For HfCoIr2Si4 (Pm), we search for the biaxial strain in the (001) plane that yields a strain normal to the plane of 1.63 %, allowing a deviation of 0.30 %. Each trial is a calculation with PBEsol in VASP. A run is possible at each of -3, -1.5, +1.5 and +3 %, and these are the only settings we can use.

The search opens with a run at -3 %, and the result is 3.35 %.

The result up to this point is too high. It is known that a crystal that is stretched in a plane usually gets thinner across it, so the setting has to be shifted accordingly, and with +1.5 % the calculation gives -1.56 %.

From the last two points, a straight line hits the target at about -1.4 %. Running at -1.5 %, as close as the settings allow, yields 1.59 %.

This meets the target of 1.63 % within the tolerance, and so the search is finished.